# Step by step: choosing the pressure for a wanted band gap in Mo4TeSeS6 (Pm)

In this example, the question is at which pressure the band gap of Mo4TeSeS6 (Pm) reaches 0.77 eV, within 0.02 eV. To answer it, we run calculations with HSE06@PBE in GPAW. These calculations start from structures that had already been relaxed with PBE+D3(BJ). Keep in mind that runs can only be done at the following settings: 0, 2, 4 and 8 GPa.

The first calculation, at 8 GPa, gives 0.60 eV. With the first run at the end of the range and its value too low, the settings on one side are all that is left. The run with 4 GPa gives 0.76 eV. This result is close enough to the target of 0.77 eV, and the search stops here after two runs.